I want to find, among 10 single layers that contain selenium, one with an effective hole mass of 0.45 mₑ, within 0.03 mₑ. I compute the candidates one after another with r2SCAN+D3(BJ) in VASP 6.6.1. Before starting, I collect the known minimum direct gap of each candidate from earlier calculations in a table.

| candidate | minimum direct gap (eV) |
|---|---|
| WMo2Se3S3 | 1.71 |
| ZrHf2Se2S4 | 1.31 |
| GeAsSe | 2.29 |
| W2TeSe3 | 1.55 |
| GaSb3Te2SeS3 | 0.75 |
| AgSbP2Se6 | 1.78 |
| WMoTeSe3 | 1.43 |
| W2TeSe2S | 1.58 |
| ZrHfSe2S2 | 1.09 |
| In4Te2SeS | 1.41 |

Among single layers that contain selenium, a larger minimum direct gap has mostly gone with a larger effective hole mass in earlier results. I let this guide my choice. I begin with In4Te2SeS and obtain an effective hole mass of 0.23 mₑ. The value is below the target. I move to W2TeSe2S, whose minimum direct gap is larger (1.58 eV), and obtain 0.48 mₑ. The result is close enough to 0.45 mₑ, so this crystal is my answer.